## Data on Li4AlGa3O8 (P1): biaxial strain in the (001) plane and the resulting in-plane stress

The aim is to find the biaxial strain in the (001) plane at which the in-plane stress of Li4AlGa3O8 (P1) reaches −3.810 GPa, to within 0.400 GPa. The in-plane stress is calculated with r2SCAN in VASP. Calculations are available only at the following settings: -2.4, -1.2, +1.2 and +2.4 %.

The first run, at +2.4 %, gives 4.318 GPa. It is known that more stretching needs more tensile stress. With the current value too high, the next run therefore uses −1.2 % and returns −1.980 GPa. Drawing a straight line through the last two results gives about −2.2 % for the target. The run is made at −2.4 %, the nearest available setting, and yields −3.863 GPa. That is close enough to −3.810 GPa, and no further runs are made. In total three runs were needed.